Selection of films that contain gallium by ionisation energy

Among 16 films that contain gallium, one is sought whose ionisation energy lies within 0.070 eV of 6.067 eV. Candidates are calculated one after the other, using PBEsol in VASP.

Earlier calculations provide these values of the mean nearest-neighbour distance:

```
candidate,crystal structure,film,mean nearest-neighbour distance (Å)
GaAgO2(11-20),P3m1,7.8 Å,1.9246
Ga2InSb3(11-20),P3m1,4.4 Å,2.6422
Al2Ga2SbAs3(11-20),R3m,4.1 Å,2.4300
Al2GaN3(010),Imm2,9.4 Å,1.8579
Al2GaP2N(100),Imm2,7.2 Å,2.1140
Ga5SbAs4(010),Cm,8.2 Å,2.4575
AlGa4P5(11-20),R3m,5.8 Å,2.3360
GaAs(110),zinc blende,10.1 Å,2.4371
CsGaSe3(010),P2_1/c,12.8 Å,2.6290
Al3GaInP5(11-20),R3m,5.9 Å,2.3582
Al3Ga2SbAs4(11-20),R3m,4.1 Å,2.4259
Ga2InSb2As(11-20),P3m1,8.6 Å,2.5872
AlGaSbAs(11-20),P3m1,6.2 Å,2.4879
Sc2GaN3(001),I4/mmm,19.7 Å,2.1301
GaIn4Sb5(100),Imm2,9.1 Å,2.7482
AlGaO3(0001),R-3,8.8 Å,1.8550
```

For films that contain gallium, the ionisation energy mostly falls as the mean nearest-neighbour distance rises. Earlier results show this. The choice of the next candidate follows it. Starting with Al3GaInP5(11-20) gives 5.559 eV. The result is below the target. The next candidate should have a smaller mean nearest-neighbour distance. Sc2GaN3(001), at 2.1301 Å, gives 3.505 eV. The result for Sc2GaN3(001) moved away from the target, against the rule of thumb. The mean nearest-neighbour distance is not all that counts. Since the result falls short of the target, AlGaO3(0001) follows, its mean nearest-neighbour distance being smaller at 1.8550 Å. The result is 6.659 eV. A linear estimate from the last two results gives a mean nearest-neighbour distance of about 1.9066 Å. The closest remaining candidate is GaAgO2(11-20), at 1.9246 Å. The result is 6.074 eV. This crystal is the one sought. The search ends.